# Screening crystals of space group P-6m2 for a chosen maximum zone-centre phonon frequency without LO shift

Our task is to find, among 13 crystals of space group P-6m2, a crystal with a maximum zone-centre phonon frequency without LO shift of 695.3 cm⁻¹, within 50.0 cm⁻¹. Each candidate is calculated in turn with PBE, using VASP 6.6.1.

The following table summarises the mean nearest-neighbour distance for all candidates, as obtained in earlier calculations.

| candidate | mean nearest-neighbour distance (Å) |
|---|---|
| BaSrZr2S6 | 2.733 |
| CsBa2AsCl2 | 3.382 |
| Cs3Br2Cl | 3.629 |
| Y2GaInO6 | 2.084 |
| KSrCO3F | 1.850 |
| BaLiAs | 2.917 |
| ZrWGe2 | 2.592 |
| K3BrCl2 | 3.234 |
| TiWSi2 | 2.594 |
| Sc2GaInO6 | 2.056 |
| KCdCO3F | 1.785 |
| Ni2SeS | 2.428 |
| Y2Te2O | 2.735 |

Earlier results for crystals of space group P-6m2 show that those with a larger mean nearest-neighbour distance mostly have a lower maximum zone-centre phonon frequency without LO shift, and this guides our choice among the candidates.

Beginning with KCdCO3F, we find a maximum zone-centre phonon frequency without LO shift of 1415.2 cm⁻¹.

As the last result is too high, we pick Y2Te2O, whose mean nearest-neighbour distance of 2.735 Å is larger, and find 291.0 cm⁻¹.

A straight line through the last two results puts the target at a mean nearest-neighbour distance of about 2.393 Å. Of the crystals left, Ni2SeS comes nearest, with 2.428 Å, and it gives 222.8 cm⁻¹.

The rule of thumb fails for Ni2SeS, whose result lies further from the target, and this reminds us that the mean nearest-neighbour distance is not the only influence. We carry on with the search. Since the value is too low, the search turns to a smaller mean nearest-neighbour distance, choosing KSrCO3F (1.850 Å). It gives 1399.7 cm⁻¹.

By a linear estimate from the last two results, the target should lie at a mean nearest-neighbour distance of about 2.196 Å. The candidate left that comes nearest is Y2GaInO6, with 2.084 Å, and its result is 663.7 cm⁻¹.

That falls within the tolerance, so the search ends here with this crystal after five runs.